We calculate the Debye temperature of 15 crystals of three elements one by one with PBEsol in the unnamed code until one reaches 555.6 K within 20.0 K.

The following table collects the volume per atom of the candidates from earlier calculations.

```
candidate,volume per atom (Å³)
Al3AsP2 (P-4m2),21.22
CdHgS2 (Cm),25.03
NiPtSi2 (Pmn2_1),13.44
TaIrGe (half-Heusler),17.66
Ti2AlB (P6_3/mmc),14.72
Al4Rh3Ru (Im-3m),13.09
Mg6SeS5 (P-62m),17.95
Ti2TaBi (P4/mmm),18.35
TaNb5N6 (P-6m2),10.44
Cd6Se5S (R3),27.52
TaWMo2 (Heusler),15.87
SrBi2O6 (P-31m),15.95
VMoC2 (R-3m),9.45
LuYCu2 (Heusler),19.33
Al3Rh2Ru (P4/mmm),13.13
```

For crystals of three elements, earlier results show that the Debye temperature mostly falls as the volume per atom rises, with a larger volume per atom giving a lower Debye temperature. This steers the search.

The first candidate is VMoC2, and its Debye temperature comes out at 811.0 K. To bring the value down, we take SrBi2O6, a crystal with a larger volume per atom of 15.95 Å³. The result is 300.0 K. A linear estimate from the last two results suggests a volume per atom of roughly 12.70 Å³. The closest remaining candidate is Al4Rh3Ru, with 13.09 Å³, whose calculation yielded 542.8 K. This is the crystal in question, and the search ends after three runs.